Search over biaxial strain in the (0001) plane for a target mean nearest-neighbour distance of ScZnGaO4 (R3m)

At which biaxial strain in the (0001) plane does the mean nearest-neighbour distance of ScZnGaO4 (R3m) reach 1.9630 Å, within 0.0006 Å? r2SCAN calculations in VASP are used to find out. The accessible settings are limited to -1.2, 0, +1.2 and +2.4 %.

We start at 0 % and obtain 1.9687 Å.

The value so far is too high. Since stretching a crystal usually moves its atoms apart, the next run uses -1.2 %, which gives 1.9633 Å. That matches the target of 1.9630 Å within the tolerance, and the search stops here.